Question: which of the 11 crystals of three elements reaches a density of 8.50 g/cm³, within 0.10 g/cm³? It is answered by calculating one candidate at a time with SevenNet-l3i5 in SevenNet. Each candidate's mean atomic mass is listed here:

```
candidate  structure  mean atomic mass (u)
YAlSe3          R-3c                    71
In2BN3        P6_3mc                    47
MgZnO2          C2/m                    30
Zn2CuO3       I4/mmm                    40
AlB5N6          P3m1                    14
Fe2Co2Ni         R3m                    58
TaNb3O10          Cm                    44
TiMoSi4         Amm2                    43
BaZrO3        I4/mcm                    55
Mg2Hf3O8      P6_3mc                    55
HfCdO3            Cm                    68
```

Earlier results for crystals of three elements show that those with a higher mean atomic mass mostly have a higher density. This guides the choice of the next candidate.

For Zn2CuO3, the first candidate, the calculation gives 6.78 g/cm³.

Below the target: a higher mean atomic mass is needed, and Fe2Co2Ni, at 58 u, gives 8.55 g/cm³.

This is the crystal that was looked for, so the search ends here.